At which strain along [010] under uniaxial stress does the volume per atom of NbAlO4 (C2/m) reach 11.66 Å³, within 0.01 Å³? Calculations with r2SCAN in VASP 6.6.1 are used to answer this. Calculations are available at -1.6, -0.8, 0, +0.8 and +1.6 % and at no other settings.

At 0 %, the starting point, the result is 11.74 Å³. It is known that stretching a crystal usually gives it more volume. Given a value that is too high, the search turns to -0.8 %, where the result is 11.70 Å³. A straight line through the last two runs reaches the target at about -1.60 %. The nearest available setting is -1.6 %, which gives 11.66 Å³. With this result inside the tolerance, the search stops here, having taken three runs.

Each of the runs discussed so far appears in the table that follows, arranged in order of execution.

| strain (%) | volume per atom (Å³) |
|---|---|
| 0 | 11.74 |
| -0.8 | 11.70 |
| -1.6 | 11.66 |